Density of CaZnTeSe (R3m) as a function of pressure

The aim is to find the pressure at which the density of CaZnTeSe (R3m) reaches 5.43 g/cm³, within 0.03 g/cm³. Calculations with PET-MAD-S 1.6 in UPET 0.3.1 are used to answer this. Runs can be carried out at 0, 1.5, 3 and 6 GPa, and at no other settings.

For the first run, at 1.5 GPa, the value obtained is 5.30 g/cm³.

It is known that pressure raises the density. With the current value too low, the search therefore continues at 6 GPa, where the result is 5.68 g/cm³.

A straight line through the last two runs reaches the target at about 3.0 GPa. The nearest available setting is 3 GPa, which gives 5.44 g/cm³.

That value is acceptable, and the search is complete.

All calculations made in the course of the search appear in the following table, in chronological order.

```
pressure (GPa)  density (g/cm³)
1.5                        5.30
6                          5.68
3                          5.44
```